Our target is a minimum direct gap of 3.62 eV, within 0.10 eV, among 10 crystals that contain platinum. The minimum direct gap is calculated one crystal at a time with HSE06@PBE in GPAW. The crystal structures had been relaxed beforehand, using PBEsol. Here are the candidates with their known mean atomic mass:

| candidate | mean atomic mass (u) |
|---|---|
| Rb4PdPtC4 (P-3m1) | 69.14 |
| Li2PtH4 (I4/mmm) | 30.43 |
| HfPtGe (half-Heusler) | 148.73 |
| Sr2PtTeO6 (C2/m) | 59.39 |
| Cs2PtCl4 (P4/mmm) | 86.10 |
| K2PtF6 (P-3m1) | 43.03 |
| Ag2PtF6 (P-3m1) | 58.31 |
| YPtSb (half-Heusler) | 135.25 |
| Pt4Se3S5 (Cm) | 98.13 |
| Cs2PtF6 (Fm-3m) | 63.88 |

Among crystals that contain platinum, a higher mean atomic mass mostly goes with a smaller minimum direct gap, according to earlier results. That helps us pick the next candidate. The first candidate, Pt4Se3S5, comes out at 1.51 eV. The value is too low. Going to a lower mean atomic mass, the next candidate is K2PtF6 at 43.03 u, giving 4.76 eV. Going by a straight line through the last two points, a mean atomic mass of about 62.36 u should hit the target. The nearest candidate left is Cs2PtF6 (63.88 u), giving 4.92 eV. Cs2PtF6 does not follow the rule of thumb, as its result lies further from the target. So the mean atomic mass alone does not settle it, and we continue. Since the result is above the target, we pick Cs2PtCl4, with a higher mean atomic mass of 86.10 u. Result: 3.62 eV. This crystal meets the target, and we stop after four runs.